Which of 13 crystals that contain magnesium has an elastic constant C13 of 39 GPa, within 2 GPa? Candidates are calculated one by one, using PBEsol in the unnamed code. The table below lists the mean nearest-neighbour distance of every candidate, as obtained in earlier calculations.

\begin{tabular}{lrr}
\hline
candidate & structure & mean nearest-neighbour distance (Å) \\
\hline
MgSn2As2 & R-3m & 2.77 \\
MgZn3TeS3 & P3m1 & 2.38 \\
Mg2TiSiO6 & R3 & 1.86 \\
Mg3ZnAg2 & P6\_3/mmc & 2.68 \\
MgHfF6 & R-3 & 1.99 \\
MgBeSi2As4 & I-4 & 2.34 \\
MgZr2N3Cl & P4/mmm & 2.21 \\
MgZn2Cu & P4/mmm & 2.60 \\
Mg5ZnO6 & P4/mmm & 2.10 \\
CaMgBiF & P4/nmm & 2.66 \\
MgGeSe3 & R-3 & 2.56 \\
Mg2InCuS4 & I-42m & 2.36 \\
MgGaInTe4 & I-4 & 2.68 \\
\hline
\end{tabular}

Among crystals that contain magnesium, a larger mean nearest-neighbour distance has generally gone with a lower elastic constant C13 in earlier results, and the search is steered accordingly.

First candidate: MgBeSi2As4, giving an elastic constant C13 of 54 GPa.

The value exceeds the target. We therefore moved to MgGeSe3, whose mean nearest-neighbour distance is larger at 2.56 Å, and obtained 39 GPa.

The result lies within tolerance of the target of 39 GPa, so the search closes with this crystal.